This search seeks the biaxial strain in the (11-20) plane for which the energy above the undeformed crystal of Fe5Ni (R-3m) equals 0.14 meV/atom within 0.06 meV/atom. All runs are MACE-MPA-0 calculations in MACE 0.3.16. Only the settings -1.6, -0.8, +0.8 and +1.6 % are available for calculation.

The search starts at +0.8 %, which gives -0.04 meV/atom.

The value lies too low. To find which way to go, the next run is at -1.6 %, and it gives 0.69 meV/atom.

The target is bracketed by the runs at -1.6 % and +0.8 %. The run at -0.8 % yields 0.11 meV/atom.

The deviation from 0.14 meV/atom is within the tolerance. In total, the search took three runs.